Which of these 11 crystals of space group I4_1/amd that contain oxygen has a shear modulus of 30 GPa, within 2 GPa? To answer that, the candidates were calculated one at a time with PET-OMAD-S in UPET.

Here is the volume per atom of each candidate, taken from earlier calculations:

```
candidate  volume per atom (Å³)
LiInO2                     10.9
ZrTiO4                     12.2
TiO2                       11.3
YTaO4                      14.4
YAsO4                      13.2
CaCrO4                     13.5
LuVO4                      12.9
SnSiO4                     10.7
LuAsO4                     13.1
LaVO4                      15.5
ScAsO4                     11.7
```

For crystals of space group I4_1/amd that contain oxygen, earlier results suggest a trend: the volume per atom and the shear modulus tend to move in opposite directions, so those with a larger volume per atom mostly have a lower shear modulus. This guides which one to pick.

The first candidate is YAsO4, and its shear modulus comes out at 57 GPa.

Too high, so the next choice is a crystal whose volume per atom is larger. That is LaVO4, at 15.5 Å³, and it comes out at 30 GPa.

That is close enough to 30 GPa, so the search stops with this crystal.